A search among crystals of space group R3 for a target formation energy

This section searches 11 crystals of space group R3 for one whose formation energy equals -0.3459 eV/atom, allowing a deviation of 0.0700 eV/atom. Each candidate is calculated separately in GPAW with PBEsol.

For each candidate, the volume per atom has been determined in previous calculations, as summarised in the table below.

| candidate | volume per atom (Å³) |
|---|---|
| Ru3MoGe4 | 14.3 |
| ScMn2BiO6 | 11.4 |
| GePb6C5 | 20.0 |
| Co3WSi3Ge | 12.2 |
| Al4NiCu3 | 12.9 |
| Ta3V3GaGe | 15.1 |
| Cd2GePbO6 | 12.1 |
| FeCo3Si4 | 10.7 |
| SrCa2Ga3Ge3H3 | 17.7 |
| Mg2GeSnO6 | 10.4 |
| VCo3Si3Ge | 11.7 |

In selecting candidates, use is made of the observation, based on earlier results for crystals of space group R3, that a larger volume per atom is mostly associated with a higher formation energy. The calculation for Ru3MoGe4, taken first, gives -0.2733 eV/atom. The result is above the target, which points to a crystal with a smaller volume per atom. For Al4NiCu3, with a volume per atom of 12.9 Å³, the value obtained is -0.2929 eV/atom. This crystal is therefore the one that was sought, and the search ends after two runs.